Among 10 crystals that contain cadmium, a crystal with a minimum direct gap of 0.838 eV, within 0.100 eV, was sought. The minimum direct gap was calculated for one candidate at a time with PBEsol+D3(BJ) in VASP. The candidates and their volumes per atom, as obtained in earlier calculations, are as follows.

| candidate | volume per atom (Å³) |
|---|---|
| CdCl2 (R-3m) | 23.464 |
| ZnCd3Se4 (P-43m) | 25.846 |
| CdP2 (Pna2_1) | 22.129 |
| KCdHCO3 (P-6m2) | 12.902 |
| Mg2ZnCdSeS3 (Cm) | 22.345 |
| KCdCO3F (P-6m2) | 13.640 |
| MgCdHgSe3 (P3m1) | 26.918 |
| Cd5TeSe4 (I-4m2) | 28.431 |
| ZnCd3Te4 (P-43m) | 31.363 |
| CsCdF3 (cubic perovskite) | 17.491 |

Earlier results for crystals that contain cadmium show that those with a larger volume per atom mostly have a smaller minimum direct gap. This trend guided the choice of candidates. Starting with KCdHCO3, the minimum direct gap comes out as 1.404 eV. The value lies above the target. KCdCO3F, whose volume per atom is larger at 13.640 Å³, was calculated next and gives 1.986 eV. KCdCO3F moved the result away from the target. The volume per atom thus does not fully govern the outcome, and the search was continued. To lower the result, a candidate with a larger volume per atom was selected: CsCdF3, with 17.491 Å³. It gives 4.471 eV. The result for CsCdF3 moved away from the target, contrary to the rule of thumb, so the volume per atom alone does not determine the outcome. The search was continued. Since the value exceeds the target, ZnCd3Te4 was taken next because of its larger volume per atom of 31.363 Å³. The result is 0.878 eV. With this result within the tolerance, the search is complete. It required four runs.